# A target formation energy among crystals that contain silver

Which of 14 crystals that contain silver has a formation energy of -0.57 eV/atom, within 0.05 eV/atom? To answer this, PET-MAD-S 1.6+D3(BJ) calculations are run in UPET 0.3.1 on one candidate after another. The volume per atom of each candidate, known from earlier calculations, is listed in the table below.

```
candidate       structure  volume per atom (Å³)
Al2CuAgSe4            I-4                  22.7
Ag5I4F             I4/mmm                  27.1
K4AgAuP2             C2/m                  26.9
Cd2CuAg3Ge2Te8         C2                  30.8
CdAg2GeTe4          I-42m                  31.7
GaAgTe2             I-42d                  30.2
AlCd2AgSe4          I-42m                  26.2
La3AgSiS7            P6_3                  22.5
AgAuIBr              P3m1                  29.0
NaAgCl2            P4/nmm                  21.2
In2Ag2Te3Se            C2                  31.8
MgAg2SnTe4           Ama2                  33.0
GaCd2AgS4           I-42m                  23.0
CaAg2H2Cl2         P4/mmm                  21.0
```

Earlier results suggest a useful rule for crystals that contain silver: where the volume per atom is larger, the formation energy is mostly higher as well. The search followed this rule in choosing candidates.

1. The first calculation is made for AlCd2AgSe4 and gives -0.73 eV/atom.
2. As this is below the target, the next candidate is Ag5I4F, whose volume per atom of 27.1 Å³ is larger. Its calculation yields -0.50 eV/atom.
3. By a linear estimate from the last two runs, the target lies at a volume per atom of about 26.8 Å³. The calculation for the nearest remaining candidate, K4AgAuP2 with 26.9 Å³, gives -0.54 eV/atom.

The result agrees with the target of -0.57 eV/atom within the tolerance, and the search among the crystals ends here.